## Dependence of the maximum zone-centre phonon frequency without LO shift of Ba2ZnN2 (I4/mmm) on biaxial strain in the (100) plane

Using PBEsol in VASP, we search for the biaxial strain in the (100) plane at which Ba2ZnN2 (I4/mmm) has a maximum zone-centre phonon frequency without LO shift of 668.26 cm⁻¹, to within 2.00 cm⁻¹. Calculations are available only at -3, -2, -1 and 0 %.

Starting at 0 %, we obtain 643.87 cm⁻¹.

Because the first run, at the end of the range, produced a value below the target, the search continued on the only side left. The run at -1 % gave 655.98 cm⁻¹.

A straight line through the two most recent points meets the target near -2.0 %. The run at -2 %, the nearest possible setting, yields 667.82 cm⁻¹.

This value falls within the tolerance, and no further runs are needed.